Using GPAW 26.7.0 and PBE, we look for the thickness of a film with (11-20) faces at which the calculated surface energy of AlCuNCl (P3m1) equals 0.910 J/m², allowing a deviation of 0.009 J/m². The set of possible settings is fixed: runs can be made at 4.9, 6.5, 8.1 and 9.7 Å, but not at any other value.

As a starting point we take 8.1 Å, and the result is 0.756 J/m². That is below the target, but one point is not enough to know in which direction to move. A second run at 6.5 Å gives 0.763 J/m². The last step went in the right direction but not far enough, so we go on to 4.9 Å, which gives 0.907 J/m². This lies within the tolerance of the target, so the search ends here.